**GaP (R-3m): setting the minimum direct gap by biaxial strain in the (0001) plane**

Calculations in GPAW with LDA are used here. They should find the biaxial strain in the (0001) plane at which GaP (R-3m) reaches a minimum direct gap of 0.962 eV, within 0.020 eV. For this search, the available settings are -1.5, -0.75, 0, +0.75 and +1.5 %. Values in between cannot be calculated.

The search begins at 0 %, with a result of 1.108 eV.

That is too high. One run does not show which way to go. So a second run follows at +0.75 %. It gives 1.015 eV.

The linear estimate from the last two runs is +1.18 %. Nearest to that is +1.5 %, which gives 0.922 eV.

So no available setting works. The neighbours +0.75 % and +1.5 % bracket 0.962 eV, but both results fall outside the tolerance. +1.5 % is closest, with 0.922 eV. A straight line through the two results meets the target at roughly +1.18 %.

Here are the runs, in the order in which they were carried out.

| strain (%) | minimum direct gap (eV) |
|---|---|
| 0 | 1.108 |
| 0.75 | 1.015 |
| 1.5 | 0.922 |